# Search over strain along [100] under uniaxial stress for a chosen band gap of V2Zn2O7 (C2/m)

For V2Zn2O7 (C2/m) we search for the strain along [100] under uniaxial stress that gives a band gap of 1.86 eV within 0.01 eV. Each run is a PBEsol calculation in Quantum ESPRESSO 7.5. Runs are possible only at -3.6, -2.4, -1.2 and 0 %.

A first calculation at 0 % yields 1.94 eV.

The first run sat at one end of the available range and came out too high, so only settings on one side remain. The next run uses -2.4 % and gives 1.86 eV.

That meets the target of 1.86 eV within the tolerance, so no further runs are needed.